For C (diamond), the shear strain between [110] and [001] giving a mean nearest-neighbour distance of 1.531 Å within 0.001 Å is located with MEAM calculations in LAMMPS. Only 0, +1.8, +3.6 and +5.4 % are supported as settings for new runs.

The calculation at 0 % yields 1.540 Å. With the end of the range already tried and found too high, the remaining settings all lay on one side. Of these, +1.8 % was chosen next. It gave 1.531 Å. With this, 1.531 Å is matched within the tolerance after two runs, and the search is closed.